Here is a search problem. Which of these 9 crystals that contain platinum has a mean nearest-neighbour distance of 2.69 Å to within 0.02 Å? We answer it with CP2K at the PBE level, one candidate after another.

The table below gives the mean atomic mass of each candidate, which is known beforehand.

```
candidate	structure	mean atomic mass (u)
PtIr3Si4	P4mm	110.5
NiPtRu2Ge4	Pm	93.3
YPt3	Cu3Au type	168.5
CdPtS2	P4/mmm	92.9
PdPtSi2	Pmc2_1	89.4
PtRu3	R-3m	124.6
La2PdPtBi2	R3m	166.2
In2Pt	antifluorite	141.6
YGa3Pt	I-4m2	98.6
```

Among crystals that contain platinum, a higher mean atomic mass has mostly gone with a larger mean nearest-neighbour distance in earlier results, which tells us where to look. As a first try we take PdPtSi2. The calculated mean nearest-neighbour distance is 2.45 Å. This is too low, so a crystal with a higher mean atomic mass is chosen next: PtRu3, with a mean atomic mass of 124.6 u. It gives 2.68 Å. This crystal meets the target, and we have found it after two runs.